Share of S replaced by Se required for a given Debye temperature of BaS (rock salt)

The share of S replaced by Se is sought at which BaS (rock salt) has a Debye temperature of 239.44 K, with a tolerance of 2.00 K. Calculations with PBE in SIESTA 5.4.2 decide the question. The set of permitted settings is restricted to 0, 25, 50, 75 and 100 %.

The first run, at 100 %, gives 210.90 K. With 75 %, the next run gives 220.67 K. This setting was chosen because the first run, made at the outermost available setting, gave a value below the target, which leaves settings on one side only. Assuming a straight line through the last two results, the target lies near 27 %. The run is made at the closest available setting, 25 %, and gives 239.62 K. The result lies within the tolerance, so the search ends here.